Finding the biaxial strain in the (0001) plane that gives TiMoGe2 (P-6m2) a chosen mean nearest-neighbour distance

The question: at which biaxial strain in the (0001) plane does the mean nearest-neighbour distance of TiMoGe2 (P-6m2) reach 2.6185 Å, within 0.0005 Å? Calculations with r2SCAN in GPAW answer it. Runs are available only at 0, +0.8, +1.6 and +2.4 %.

The starting point is +1.6 %. There the value is 2.6205 Å.

Too high so far. We cannot yet tell which way to move. The second run, at +0.8 %, yields 2.6244 Å.

We moved in the wrong direction. The next setting, +2.4 %, lies on the other side. The result is 2.6183 Å.

The target was 2.6185 Å. This result lies within the tolerance, so we stop after three runs.